Which biaxial strain in the (0001) plane brings the density of HfW3Mo2N6 (P-3m1) to 14.137 g/cm³ within 0.040 g/cm³? Runs with PBEsol in Quantum ESPRESSO answer this. Calculations exist for -2, -1, 0, +1 and +2 % and for no other settings.

The first run, at 0 %, gives 13.745 g/cm³.

The current value is too low, and stretching a crystal usually lowers its density. We therefore try -2 % and get 14.139 g/cm³.

The value is close enough. The search ends after two runs.